**Tuning the mean nearest-neighbour distance of BaO2 (Pnma) by pressure**

This search concerned the pressure needed for BaO2 (Pnma) to reach a mean nearest-neighbour distance of 1.8086 Å, within 0.0007 Å. The mean nearest-neighbour distance was calculated with r2SCAN, using the unnamed code. Only the settings 0, 1.5, 3 and 4.5 GPa were available for the runs.

At 0 GPa, the first run gave 1.8133 Å. Because pressure usually brings the atoms closer together, and the value obtained so far was too high, the appropriate next setting was 1.5 GPa. It gave 1.8081 Å. The search was therefore finished, having reached 1.8086 Å within the tolerance. An interpolation between the runs placed exactly 1.8086 Å at about 1.36 GPa.